We sought the pressure at which the band gap of B5As3N2 (Imm2) reaches 1.330 eV, within 0.008 eV. The band gap was calculated with GFN1-xTB in tblite. Only 0, 4, 8, 12 and 16 GPa are available as settings for the runs.

At 8 GPa, the result is 1.266 eV. The value falls short of the target. A second run at 4 GPa gives 1.306 eV.

A straight line through the last two runs points to about 1.6 GPa. The run at 0 GPa, the nearest setting, gives 1.346 eV. 0 GPa and 4 GPa are adjacent settings, and the target of 1.330 eV falls between their results. Neither result lies within the tolerance. The search therefore ends without a match. The nearest result is 1.346 eV, from 0 GPa. By linear interpolation, the target would be reached near 1.6 GPa.